Among 11 crystals of space group P3m1 that contain carbon, the aim is a Debye temperature of 441.3 K (tolerance 20.0 K). Candidates are calculated one by one using MACE-MPA-0 in MACE 0.3.16.

Below, each candidate is given with its volume per atom from prior calculations.

| candidate | volume per atom (Å³) |
|---|---|
| Ti3V3Al2C4 | 11.811 |
| TaVC | 12.592 |
| TaSi3C4 | 11.546 |
| Si7SnC8 | 11.239 |
| TiTa2SiC4 | 12.957 |
| WMoGeC | 12.789 |
| Ge2SnC3 | 13.985 |
| GeSn2C | 22.210 |
| HfVC | 13.489 |
| TiCrAlC | 12.410 |
| ZrMoCN | 11.650 |

For crystals of space group P3m1 that contain carbon, a lower Debye temperature has mostly been found together with a larger volume per atom, and the selection relies on this.

Starting with WMoGeC, we obtain a Debye temperature of 365.7 K. To raise the result, the search moves to a smaller volume per atom with ZrMoCN (11.650 Å³), which gives 532.8 K. The last two results, joined by a straight line, point to a volume per atom of roughly 12.274 Å³. TiCrAlC, with 12.410 Å³, is nearest among those left and returns 690.6 K. Contrary to the expected trend, TiCrAlC moves the result away from the target. The volume per atom is clearly not the whole story. To lower the result, the search moves to a larger volume per atom with TaVC (12.592 Å³), which gives 444.0 K. This crystal meets the target of 441.3 K within the tolerance, so the search stops here.